## Finding a chosen maximum lasting d-shell moment among crystals that contain tantalum

Which of 12 crystals that contain tantalum has a maximum lasting d-shell moment of 0.10 μB, within 0.01 μB? The maximum lasting d-shell moment is calculated for one candidate at a time. The calculations use PBEsol+DMFT in w2dynamics. The geometries were not relaxed in this step. They had been relaxed with r2SCAN before. DMFT describes the paramagnet at 600 K. Each candidate's maximum instantaneous d-shell moment comes from an earlier calculation. The table gathers these values.

| candidate | structure | max. instantaneous moment of a d shell (μB) |
|---|---|---|
| TaMoN2 | P-6m2 | 1.682 |
| TiTa3Si2 | Fmm2 | 1.609 |
| TaV3C4 | Pm-3m | 1.744 |
| Ta2V | I4/mmm | 1.889 |
| TaRh3 | Cu3Au type | 1.263 |
| Ta4NiPt | I422 | 1.078 |
| TaWMoP3 | R3 | 1.733 |
| ZrTaNb2N4 | P3m1 | 1.569 |
| TaNbVN3 | P-6 | 1.705 |
| TaNi3 | P6_3/mmc | 1.035 |
| Ta2RuW | Heusler | 1.506 |
| Ta7NbN8 | P-6m2 | 1.567 |

Among crystals that contain tantalum, a larger maximum instantaneous d-shell moment mostly goes with a larger maximum lasting d-shell moment. Earlier results show this. We use it to pick the next candidate.

The first calculation is for Ta4NiPt. It gives a maximum lasting d-shell moment of 0.04 μB. This lies below the target. A larger maximum instantaneous d-shell moment should help. TaRh3 is taken next, with a maximum instantaneous d-shell moment of 1.263 μB. The result is 0.05 μB. The value falls short. So the search moves to a larger maximum instantaneous d-shell moment. Next is Ta2RuW, with 1.506 μB. It yields 0.04 μB. The result for Ta2RuW moved away from the target. This goes against the rule of thumb. So the maximum instantaneous d-shell moment is not all that counts. The search goes on. Since the result is below the target, TaMoN2 is chosen next for its larger maximum instantaneous d-shell moment of 1.682 μB. Its result is 0.11 μB. This crystal meets the target of 0.10 μB. The search is complete.